The task is to find which of 16 crystals that contain aluminium has a band gap of 6.47 eV, to within 0.30 eV. We work through the candidates one by one. The calculations use r2SCAN+D3(BJ) in GPAW. The crystal structures were relaxed with PBEsol before these calculations.

The table below gives the known mean atomic mass of every candidate.

| candidate | structure | mean atomic mass (u) |
|---|---|---|
| Al3SbAsP | Cm | 51.43 |
| AlP | zinc blende | 28.98 |
| Al2Ga2AsP3 | Pm | 45.16 |
| GaAlN2 | P-4m2 | 31.18 |
| AlNO4 | I-4 | 17.50 |
| Al2Ga2As3N | Amm2 | 54.02 |
| Al2Ga2Sb3As | Fmm2 | 79.20 |
| Al2GaAs3 | I-4m2 | 58.08 |
| LiMgAlF6 | P312 | 19.14 |
| InAlN2 | Pmc2_1 | 42.45 |
| Al3InP4 | P-43m | 39.96 |
| GaAlN2 | Pmc2_1 | 31.18 |
| AlGa2P3 | P3m1 | 43.23 |
| AlSb | zinc blende | 74.37 |
| AlGaCu6 | Pmm2 | 59.75 |
| LiAlTe2 | I-42d | 72.28 |

Earlier results for crystals that contain aluminium show a trend. Those with a higher mean atomic mass mostly have a smaller band gap. I used this to choose the next candidate.

1. First we calculate Al2Ga2Sb3As. It gives 0.67 eV.
2. That value is too low. We move to a lower mean atomic mass and take GaAlN2 (P-4m2), whose mean atomic mass is 31.18 u. The result is 3.49 eV.
3. The result is below the target. The next candidate should have a lower mean atomic mass. We choose AlNO4, at 17.50 u. It gives 6.67 eV.

This result is within the tolerance, so the search is over. This is the crystal we wanted.